**In search of the right biaxial strain in the (0001) plane: the in-plane stress of AlN (wurtzite)**

Calculations with MACE-MPA-0, performed in MACE, are used to locate the biaxial strain in the (0001) plane at which AlN (wurtzite) has an in-plane stress of −4.8 GPa, within 0.9 GPa. Calculations are available only at the following settings: -2, -1, +1 and +2 %.

The first run, at +2 %, gives 7.9 GPa. It is well established that more stretching needs more tensile stress. As the current result was too high, the setting −1 % was the sensible next choice, and it returned −4.5 GPa. The value is acceptably close to −4.8 GPa, and no further runs are required.